### Searching crystals of space group R3 for a set formation energy

We searched 11 crystals of space group R3 for a formation energy of -2.48 eV/atom within 0.10 eV/atom, running r2SCAN+rVV10 in the unnamed code on one candidate at a time. Each candidate's volume per atom, taken from earlier calculations, is given in the table.

```
candidate      volume per atom (Å³)
Co3Si4Ge                      11.95
MgHf2ZnO6                     11.40
YScAl2O6                      10.50
TiZn2GeO6                      9.78
ScFeBi2O6                     12.95
AlGa2InO6                     10.01
TiZn2SnO6                     10.77
Cr2SiGeSe6                    22.29
Mg4SiGeSn2O12                  9.95
TiFeCl6                       22.84
TiZn2PbO6                     11.12
```

For crystals of space group R3, a larger volume per atom had mostly come with a higher formation energy in earlier results, so the search followed that trend. First, TiZn2SnO6 was calculated and gave -2.22 eV/atom. The result was above the target, so Mg4SiGeSn2O12 came next, at a smaller volume per atom of 9.95 Å³. It gave -2.49 eV/atom. With this result the crystal was identified, and the search was complete.